Tuning the volume per atom of TaCd2N3 (C2/m) by strain along [100] under uniaxial stress

For TaCd2N3 (C2/m), the question was at which strain along [100] under uniaxial stress its volume per atom would equal 12.335 Å³, to within 0.006 Å³. Runs with PET-OMAD-S in UPET were made to answer it. Only the settings 0, +0.8, +1.6 and +2.4 % were available for the runs.

The first run, at +1.6 %, gave 12.416 Å³.

Because stretching a crystal usually gives it more volume, and the value obtained so far was too high, the appropriate next setting was 0 %. It gave 12.339 Å³.

This met the target: at 0 %, the result was 12.339 Å³.